Among 9 crystals that contain aluminium, one with an elastic constant C44 of 51 GPa, within 2 GPa, is sought. Calculations use SevenNet-l3i5 in SevenNet 0.13.0, one candidate per run.

The candidates and their volumes per atom, from earlier calculations:

| candidate | structure | volume per atom (Å³) |
|---|---|---|
| Sr2MnAlO6 | P4/mmm | 11.5 |
| AlRu | CsCl type | 13.6 |
| Cs2LiAlH6 | Fm-3m | 15.2 |
| La3Al2RuO9 | P4/mmm | 11.7 |
| Al2Co2Pt | I4/mmm | 12.4 |
| Al2Ga4As3P3 | P3m1 | 22.2 |
| LaScAl2O6 | P4/mmm | 10.3 |
| AlGa2P3 | P3m1 | 20.8 |
| Ta4AlGeC2 | P-6m2 | 14.5 |

Among crystals that contain aluminium, a larger volume per atom has mostly gone with a lower elastic constant C44 in earlier results. The search uses this to choose candidates.

1. The first candidate is AlGa2P3, with an elastic constant C44 of 35 GPa.
2. Cs2LiAlH6 follows, chosen for its smaller volume per atom of 15.2 Å³. Result: 25 GPa.
3. The rule of thumb fails for Cs2LiAlH6: its result is further from the target. Factors besides volume per atom play a part. To raise the value, Sr2MnAlO6 (volume per atom 11.5 Å³, so smaller) is tried: 82 GPa.
4. Linear estimate: volume per atom near 13.5 Å³. The nearest remaining candidate, AlRu at 13.6 Å³, gives 51 GPa.

With this result inside the tolerance, this crystal is the answer. The search ends.